Among 12 bismuth-doped crystals, the crystal with a substitution energy of 6.5 eV, within 0.3 eV, was searched for by calculating candidates individually with PET-MAD-S 1.6 in UPET.

For reference, the previously calculated distance to the site's neighbours of each candidate is given in the table.

| candidate | crystal structure | defect | mean distance to neighbours (Å) |
|---|---|---|---|
| AuPtSn4 | R-3m | Bi-doped, cell of 24 atoms | 3.17 |
| ZrHfCN | P4/mmm | Bi-doped, cell of 32 atoms | 2.44 |
| TiN | rock salt | Bi-doped, cell of 32 atoms | 2.29 |
| IrO2 | P4_2/mnm | Bi-doped, cell of 24 atoms | 2.14 |
| SrNiCuAs2 | I-4m2 | Bi-doped, cell of 25 atoms | 2.70 |
| SrAg4Sb2 | R-3m | Bi-doped, cell of 28 atoms | 3.14 |
| Hf4TiC2N3 | R3m | Bi-doped, cell of 30 atoms | 2.44 |
| Mg5ZnO6 | Cmmm | Bi-doped, cell of 24 atoms | 2.33 |
| Al | fcc | Bi-doped, cell of 36 atoms | 3.00 |
| NbW2CN2 | P-6m2 | Bi-doped, −2.4% biaxial strain in the (0001) plane, cell of 24 atoms | 2.37 |
| BAs | zinc blende | Bi-doped, cell of 54 atoms | 2.26 |
| TaW2MoN4 | P-3m1 | Bi-doped, cell of 32 atoms | 2.50 |

Earlier data for bismuth-doped crystals suggest that the distance to the site's neighbours and the substitution energy vary in opposite directions: where the distance to the site's neighbours is larger, the substitution energy is mostly lower. The choice of candidates followed this pattern.

Bi-doped Al was calculated first, with a substitution energy of 1.6 eV. With the result below the target, the search moved to Bi-doped TaW2MoN4, whose distance to the site's neighbours is smaller at 2.50 Å, and obtained 6.4 eV. This crystal thus satisfies the target of 6.5 eV and concludes the search.